Here we search 10 crystals that contain yttrium for a band gap of 2.205 eV, to within 0.090 eV. Each candidate is calculated in turn with WC, using FLEUR. The geometries come from an earlier relaxation with PBEsol. Each candidate's mean atomic mass is already available. Here they are.

```
candidate             mean atomic mass (u)
CaY4CdSe8 (F-43m)                       81
YSbTeSe (R3m)                          104
YTaO4 (P-4m2)                           56
YCuTeO (Pmm2)                           74
Y6ScGaN8 (C2/m)                         48
NaYS2 (R-3m)                            44
LuYAg6 (R-3m)                          114
LiYSe2 (R-3m)                           63
KYS2 (R-3m)                             48
YPtBi (half-Heusler)                   164
```

The choice is guided by a trend seen earlier for crystals that contain yttrium: those with a higher mean atomic mass tend to have a smaller band gap.

Candidate one is LiYSe2, and it gives 1.344 eV. The result is below the target. Moving to a lower mean atomic mass, we try NaYS2 (44 u), which gives 2.148 eV. That is a match, which ends the search after two runs.